Using PET-MAD-S 1.6 in UPET 0.3.1, we calculate the volume per atom of 10 crystals of three elements one at a time until one reaches 11.14 Å³, within 0.50 Å³.

The table below lists the mean atomic mass of each candidate, which is already known.

```
candidate	mean atomic mass (u)
Sc3B5As8 (Pm)	49.27
GaIn2P3 (P3m1)	65.38
LiBeN (P2_1/c)	9.99
Tl3SiF7 (P4/mbm)	70.38
Ga2CS (R-3m)	45.88
ScIrSb (P-62m)	119.65
Ga7AsP6 (Cm)	53.49
Hf3SiSe8 (C2/m)	99.61
CuAu2Sn3 (P6_3/mcm)	135.60
Ga2BAs3 (P3m1)	62.50
```

Among crystals of three elements, a higher mean atomic mass has mostly gone together with a larger volume per atom in earlier results, and the search makes use of this.

We begin with Ga2BAs3, for which the calculation gives 19.60 Å³. Being above the target, this result leads us to LiBeN, which has a lower mean atomic mass of 9.99 u. The calculation returns 8.42 Å³. Since the value is too low, we move to a crystal with a higher mean atomic mass, namely Ga2CS at 45.88 u. Its result is 13.06 Å³. After three runs, the search closes without finding the crystal it was looking for. Judging from the results and the guiding rule, that crystal should have a mean atomic mass somewhere between 9.99 u and 45.88 u, yet no remaining candidate lies in this interval. The nearest value obtained was 13.06 Å³, for Ga2CS.